Matching a wanted bulk modulus among crystals with the zinc-blende structure

The task is to find, among 12 crystals with the zinc-blende structure, a crystal whose bulk modulus is 79 GPa to within 7 GPa. Each candidate is calculated in turn with WC, using SIESTA. The table below lists the formation energy of every candidate, taken from earlier calculations.

| candidate | formation energy (eV/atom) |
|---|---|
| GaAs | -0.33 |
| BAs | -0.05 |
| InSb | -0.08 |
| SiC | -0.27 |
| MgO | -2.67 |
| ZnTe | -0.25 |
| AlAs | -0.48 |
| ZrAs | -0.41 |
| ZnO | -1.55 |
| SiGe | 0.02 |
| GeSn | 0.02 |
| BeO | -2.81 |

Since earlier results for crystals with the zinc-blende structure show that those with a higher formation energy mostly have a lower bulk modulus, we let the formation energy guide our choice. The calculation for InSb, our first candidate, yields 44 GPa. Because the value is below the target, we look for a lower formation energy and take ZrAs (-0.41 eV/atom). Its result is 81 GPa. With this result the search is over, because this crystal is the one being sought.